Biaxial strain in the (0001) plane as a control on the density of SiC (R3m)

This search targets a density of 3.16 g/cm³, within 0.01 g/cm³, for SiC (R3m). The variable is the biaxial strain in the (0001) plane, and MEAM calculations in LAMMPS supply each value. Runs are available at 0, +1, +2 and +3 % and at no other settings.

At +2 %, the first calculation yields 3.11 g/cm³. The search now has a value that is too low. Because stretching a crystal usually lowers its density, it turns to 0 %, and this run produces 3.22 g/cm³. The two most recent runs define a straight line that meets the target at about +1.1 %. The run at +1 %, the nearest available setting, gives 3.16 g/cm³. With this result inside the tolerance, the search concludes.